Problem: at which strain along [1-100] under uniaxial stress does the uniaxial stress of Al5GaN6 (P31m) reach 1.4 GPa, to within 0.3 GPa? We answer this with PBE calculations in VASP. Keep in mind that calculations are available only at -1, -0.5, +0.5 and +1 %, so the answer has to be one of these settings.

The calculation at -1 % comes out at -3.2 GPa. So far the result is too low. Recall that more stretching needs more tensile stress. Following that, we try +0.5 % next and obtain 1.5 GPa. The target is met within the tolerance, and the search is complete.